**Selecting from sheets that contain lead by minimum direct gap**

Using CP2K with LDA, we calculate the minimum direct gap of 11 sheets that contain lead, one at a time, until one reaches 1.14 eV within 0.09 eV. Earlier calculations give the mean nearest-neighbour distance of each candidate, listed below.

<table>
<tr><th>candidate</th><th>form</th><th>mean nearest-neighbour distance (Å)</th></tr>
<tr><td>PbO</td><td>2 layers</td><td>2.195</td></tr>
<tr><td>PbSb2Te4</td><td>2 layers</td><td>3.056</td></tr>
<tr><td>CdPbO2</td><td>single layer</td><td>2.209</td></tr>
<tr><td>PbBi2Te4</td><td>2 layers</td><td>3.090</td></tr>
<tr><td>MgPbO2</td><td>single layer</td><td>2.067</td></tr>
<tr><td>TiPbI3Cl3</td><td>2 layers</td><td>2.552</td></tr>
<tr><td>SnPbO2</td><td>2 layers</td><td>2.232</td></tr>
<tr><td>ZrPbS2F2</td><td>single layer</td><td>2.382</td></tr>
<tr><td>GePb3Se4</td><td>single layer</td><td>2.725</td></tr>
<tr><td>PbTe</td><td>single layer</td><td>2.937</td></tr>
<tr><td>Sn3PbO4</td><td>2 layers</td><td>2.192</td></tr>
</table>

Since earlier results for sheets that contain lead mostly pair a larger mean nearest-neighbour distance with a smaller minimum direct gap, we choose candidates accordingly. Our first calculation, for SnPbO2, yields 1.80 eV. To bring the value down, the search moves to a larger mean nearest-neighbour distance and takes TiPbI3Cl3 (2.552 Å), which gives 1.12 eV. The search ends here, since this crystal is the one that matches 1.14 eV.